Which biaxial strain in the (001) plane brings the volume per atom of Ni3PtSiGe3 (Pm) to 13.931 Å³, within 0.020 Å³? PBE calculations in CP2K 2026.2 are made at several settings to find out. Runs are available only at -3, -2, -1 and 0 %.

A first calculation at -2 % yields 14.043 Å³. It is known that stretching a crystal usually gives it more volume. The value so far being too high, -3 % was chosen next and gave 13.935 Å³. This meets the target of 13.931 Å³ within the tolerance, and the search stops after two runs.